I want the pressure at which MgSnO2 (P4mm) has a minimum direct gap of 1.262 eV, to within 0.020 eV. To find it, I run LDA calculations in SIESTA 5.4.2. Only the following settings can be computed: 0, 2, 4 and 8 GPa.

A first run at 0 GPa yields 1.759 eV. Starting from the extreme setting gave a value that is too high, so I move inward to 2 GPa. The result is 1.607 eV. A straight line through the last two runs reaches the target at about 6.5 GPa. The nearest available setting is 8 GPa, which gives 1.262 eV. With this I have met the target of 1.262 eV after three runs.